### Finding the right band gap among crystals that contain nitrogen

Our candidates are 11 crystals that contain nitrogen. The goal is a band gap of 0.623 eV, within 0.100 eV. Each calculation uses RPBE in GPAW and covers one crystal. The geometry of each crystal was relaxed earlier, using PBE. For each candidate we already know the mean atomic mass. The table lists it.

\begin{tabular}{lrr}
\hline
candidate & structure & mean atomic mass (u) \\
\hline
AlInAsN & P3m1 & 57.7 \\
Ti3TaN4 & P-3m1 & 47.6 \\
Zr3Si3N8 & R3 & 33.6 \\
LaFeNO & P4/nmm & 56.2 \\
Sc2InN3 & P-3m1 & 41.1 \\
Li6Br3N & I4/m & 29.5 \\
GaAlN2 & P3m1 & 31.2 \\
Al5GaN6 & P3m1 & 24.1 \\
Ti3Mo5CN7 & Cm & 45.8 \\
YAl3N4 & Cmmm & 28.2 \\
Ga3BSb4N8 & Pm & 51.2 \\
\hline
\end{tabular}

Earlier results for crystals that contain nitrogen show that those with a higher mean atomic mass mostly have a smaller band gap. We use this to guide the choice.

The first candidate is YAl3N4. Its band gap comes out as 1.812 eV.

That is too high. So next we pick a crystal with a higher mean atomic mass: Sc2InN3, at 41.1 u. It gives 0.589 eV.

The search is over after two runs: this crystal is the one we were looking for.